Searching crystals of space group Pmm2 that contain carbon for a wanted formation energy

Goal: among 16 crystals of space group Pmm2 that contain carbon, one with a formation energy of 0.5256 eV/atom, within 0.0400 eV/atom. I run PBE in VASP on the candidates one after the other. The volume per atom for every candidate is known from previous runs. Here they are:

| candidate | volume per atom (Å³) |
|---|---|
| SnGeSiC | 18.52 |
| Si3GeSnC3 | 13.82 |
| TiNbW2C4 | 10.89 |
| Ti2WMoCN | 12.68 |
| ZrTaC2 | 12.58 |
| Ge5C3 | 14.55 |
| HfSi5Ge2C4 | 14.44 |
| Si5Ge2SnC4 | 14.52 |
| TaVCN | 10.17 |
| VWC2 | 9.96 |
| SiSn2C | 21.34 |
| Hf2SiC | 16.30 |
| SiGe2C | 16.34 |
| LaYNi2C4 | 13.17 |
| SiSnPbC | 23.70 |
| VGeSnC | 19.09 |

Earlier results for crystals of space group Pmm2 that contain carbon show that those with a larger volume per atom mostly have a higher formation energy. I use this to choose the next candidate.

Candidate 1 is ZrTaC2. Result: −0.1914 eV/atom. The result is below the target, so I picked VGeSnC, with a larger volume per atom of 19.09 Å³. Result: 0.5301 eV/atom. That matches 0.5256 eV/atom within tolerance, so I have my crystal.